At what biaxial strain in the (001) plane does the density of Mg4MnO5 (I4/mmm) reach 3.770 g/cm³ within 0.008 g/cm³? Runs with MACE-MPA-0 in MACE 0.3.16 settle this. Calculations are available only at -2, -1, 0, +1 and +2 %, so the answer must be chosen from these settings.

At 0 %, the starting point, the result is 3.812 g/cm³. It is known that stretching a crystal usually lowers its density. The present value is too high, so the search moves to +2 % and obtains 3.729 g/cm³. The last two points, joined by a straight line, meet the target at roughly +1.0 %. The closest available setting is +1 %, with a result of 3.770 g/cm³. This agrees with the target of 3.770 g/cm³ within the tolerance, so the search ends after three runs.